For P3N5 (Imm2), the aim is to locate the share of P replaced by As at which the density equals 4.30 g/cm³ within 0.09 g/cm³. The runs below were done with PBEsol in VASP 6.6.1. For this question the available runs cover 0, 33.3, 66.7 and 100 % only.

The first run, at 100 %, gives 5.39 g/cm³. Too high at the extreme setting, so the next run moves inward. At 66.7 % the result is 4.91 g/cm³. A straight line through the last two runs reaches the target at about 24 %. The nearest available setting is 33.3 %, which gives 4.24 g/cm³. The value is close enough to the target of 4.30 g/cm³, which ends the search after three runs.